Which of these 14 crystals that contain selenium has a formation energy of −0.389 eV/atom, within 0.030 eV/atom? We find out by calculating formation energy for one candidate after another with PET-OMat-S+D3(BJ) in UPET. Let's start from what we have: the volume per atom of every candidate, known from earlier calculations.

```
candidate    structure  volume per atom (Å³)
GaIn5Te2Se4         Cm                30.332
Mg6SeS5          P-62m                17.652
HfPtSe4           P2/m                22.620
GaInSe2         P6_3mc                26.959
Sb2Te2Se          C2/m                29.290
Al2TeSe           P3m1                27.340
WTeSe            P-3m1                22.154
LiSbSe2       I4_1/amd                21.958
Al8Se5S3          P3m1                23.262
Hg4Te2SeS        P-42m                31.355
Sn3Se2S4           P-1                23.794
AlGaTeSe          P3m1                27.279
MgCd2Se3        P6_3mc                27.746
MgZn3SeS3          R3m                20.924
```

In crystals that contain selenium, the trend from earlier results is that the formation energy is mostly higher where the volume per atom is larger. We'll let that guide the choice.

Starting with MgZn3SeS3, the result is −0.957 eV/atom.

Since the result is below the target, we pick AlGaTeSe with its larger volume per atom of 27.279 Å³. That gives −0.433 eV/atom.

A linear estimate from the last two runs points to a volume per atom of around 27.813 Å³. So next is MgCd2Se3, at 27.746 Å³, and the result is −0.773 eV/atom.

So MgCd2Se3 took us further from the target, even though volume per atom said otherwise. Volume per atom is only a rough guide, and the search continues. Since the result is below the target, we pick Hg4Te2SeS with its larger volume per atom of 31.355 Å³. That gives −0.115 eV/atom.

From a straight line through the last two results, the target sits at about 29.852 Å³ in volume per atom. Nearest of the remaining candidates is GaIn5Te2Se4 (30.332 Å³), which gives −0.408 eV/atom.

That matches the target of −0.389 eV/atom within the tolerance, so this crystal is the one we wanted.